At which biaxial strain in the (0001) plane does Ta4AlC3 (P6_3/mmc) have a volume per atom of 12.2 Å³? A deviation of up to 0.1 Å³ is accepted. The search uses PBEsol calculations run in the unnamed plane-wave code. No runs can be made at settings other than -2.4, -1.2, 0, +1.2 and +2.4 %.

Run 1: 0 %. Result: 12.6 Å³.

Status: the value is too high. Known relation: stretching a crystal usually gives it more volume. Next setting: -2.4 %. Result: 12.2 Å³.

The target of 12.2 Å³ is met within the tolerance. The search stops here.